**Matching a prescribed volume per atom within crystals that contain cadmium**

Which of 9 crystals that contain cadmium has a volume per atom of 30.60 Å³, to within 0.20 Å³? The volume per atom is obtained candidate by candidate from Stillinger-Weber calculations in LAMMPS.

The mean atomic mass of each candidate is already known and is listed below.

| candidate | structure | mean atomic mass (u) |
|---|---|---|
| CdHg2SeS2 | Cmc2_1 | 109.45 |
| Cd5Te2S3 | I-4m2 | 91.34 |
| Zn5CdTe5Se | P3m1 | 96.36 |
| Cd3Hg5S8 | P3m1 | 99.79 |
| Cd2HgTe2S | Imm2 | 118.78 |
| Cd5Te4S | Imm2 | 110.45 |
| Cd2HgS3 | Imm2 | 86.93 |
| ZnCd7S8 | P3m1 | 69.30 |
| Cd6Te2SeS3 | P3m1 | 92.07 |

The choice of candidates rests on a trend seen in earlier results for crystals that contain cadmium, where a higher mean atomic mass mostly comes with a larger volume per atom.

The search begins with CdHg2SeS2, whose volume per atom comes out as 25.96 Å³.

This is too low, so a crystal with a higher mean atomic mass is taken next: Cd2HgTe2S, whose mean atomic mass is 118.78 u. It gives 30.69 Å³.

With its result inside the tolerance, this crystal is the one sought, and no further candidates are examined.